Required share of Y replaced by La for a target mean nearest-neighbour distance in Y3ScO6 (R3)

Task: find the share of Y replaced by La at which the mean nearest-neighbour distance of Y3ScO6 (R3) reaches 2.178 Å, within 0.003 Å. Calculations use PBE in VASP. The run grid is fixed at 0, 33.3, 66.7 and 100 %. Points between these settings cannot be run.

Run 1 at 33.3 % gives 2.193 Å.

That is too high. One run does not show which way to go, so a second run is made at 66.7 %. It gives 2.202 Å.

That step moved away from the target. A run on the other side, at 0 %, gives 2.179 Å.

That meets the target of 2.178 Å within the tolerance. No further runs are needed.